# On the share of Si replaced by Nb required for a prescribed mean nearest-neighbour distance of SiC (wurtzite)

For SiC (wurtzite), the share of Si replaced by Nb is sought that yields a mean nearest-neighbour distance of 1.904 Å, with a tolerance of 0.007 Å. Answers are obtained from MACE-MPA-0 calculations carried out with MACE. The set of settings at which runs were possible comprises 0, 33.3, 50, 83.3 and 100 % and no others.

The search starts at 83.3 % and returns 2.042 Å.

Because the value is too high and one run alone does not reveal which way to proceed, a second calculation at 50 % is carried out. It returns 1.934 Å.

A straight line through the last two runs reaches the target at approximately 41 %. The nearest available setting, 33.3 %, gives 1.919 Å.

The result approached the target without attaining it, and the next setting, 0 %, lies further on. It returns 1.901 Å.

The value thus meets the target of 1.904 Å within the stated tolerance, and the search ends here after four runs.